Which pressure brings ZnCO3 (R-3c) to the wanted effective hole mass?

At which pressure does the effective hole mass of ZnCO3 (R-3c) come to 1.592 mₑ, within 0.003 mₑ? We run PBEsol calculations in Quantum ESPRESSO 7.5 to find out. At present the workflow accepts just the settings 0, 5, 10, 15 and 20 GPa.

The first run, at 5 GPa, gives 1.613 mₑ. We are above the target, but one result cannot show the direction. A second run at 15 GPa gives 1.582 mₑ. The last two runs define a straight line that meets the target at roughly 11.8 GPa. We take 10 GPa, the nearest available setting, and obtain 1.590 mₑ. That meets the tolerance, and the search for 1.592 mₑ ends here.